Problem: at which biaxial strain in the (0001) plane does the strain normal to the plane of SiC (wurtzite) reach 0.29 %, to within 0.03 %? We answer this with LDA calculations in SIESTA. Keep in mind that calculations are available only at -1.5, -0.75, +0.75 and +1.5 %, so the answer has to be one of these settings.

Starting at +0.75 %, we find -0.14 %. So far the result is too low. Recall that a crystal that is stretched in a plane usually gets thinner across it. Following that, we try -1.5 % next and obtain 0.31 %. This is within the tolerance, so the search stops here. The exact target of 0.29 % would lie at about -1.400 %, according to an interpolation between the runs.